**A search over pressure for a target lattice parameter c in Ta3VO10 (Pm)**

For Ta3VO10 (Pm), we look for the pressure that gives a lattice parameter c of 7.1063 Å, accepting a deviation of 0.0050 Å. The runs are done with VASP at the PBEsol level. For this question, only the settings 0, 2, 4, 6 and 8 GPa are open to us in the runs.

We start at 4 GPa and obtain 7.1302 Å. Known from physics: pressure usually shortens the lattice parameters. With the current value too high, the search moves to 8 GPa and obtains 7.0809 Å.

Drawing a straight line through the last two results, we expect the target near 5.9 GPa. The closest setting we can use is 6 GPa. It gives 7.1044 Å. That is close enough to the target, and no further run is needed.